### Searching crystals that contain calcium for a chosen effective electron mass

The goal was to find, among 11 crystals that contain calcium, a crystal with an effective electron mass of 0.785 mₑ, give or take 0.020 mₑ. Candidates were calculated one by one with AM05 in SIESTA 5.4.2. Earlier calculations had already given the band gap of each candidate, as listed below.

```
candidate,structure,band gap (eV)
CaSiO3,cubic perovskite,3.60
CaTiO3,Amm2,2.16
CaSn2PbO6,P4/mmm,0.95
KCaZrTaO6,F-43m,2.61
CaSeO4,I4_1/a,2.79
KCaZrNbO6,F-43m,2.25
CaIn2Te4,I-4,1.26
Cs4RbCa2As3,I4/mmm,0.36
CaGeN2,R-3m,0.83
KCaIBr2,Pmma,3.64
CaClF,P4/nmm,5.77
```

The choice of candidates drew on a pattern seen earlier in crystals that contain calcium: where the band gap was larger, the effective electron mass was mostly larger as well. The search began with KCaIBr2, which gave 0.361 mₑ. That was too low, so the next candidate had a larger band gap: CaClF, with 5.77 eV. It gave 0.776 mₑ. The match was close enough to 0.785 mₑ, and the search among the crystals ended with this one.